Calculations with VASP, using PBE, are employed to determine the biaxial strain in its plane at which the mean nearest-neighbour distance of Sb2Te2Se (single layer) equals 3.0179 Å to within 0.0007 Å. Calculations are, however, available only at -0.5, 0, +0.5 and +1 %, so the answer must be drawn from these settings alone.

The first run, at 0 %, gives 3.0077 Å.

Because stretching a crystal usually moves its atoms apart, a value that is too low indicates which side of the range to explore. The next run, at +0.5 %, yields 3.0128 Å.

Taking the last two results to lie on a straight line gives an estimate of about +1.00 %, and the run is made at the nearest available setting, +1 %. It gives 3.0178 Å.

The target of 3.0179 Å is thereby met to within the tolerance, and the search stops here.

All the runs discussed in this section are collected below, in order of execution.

```
strain (%)  mean nearest-neighbour distance (Å)
0                                        3.0077
0.5                                      3.0128
1                                        3.0178
```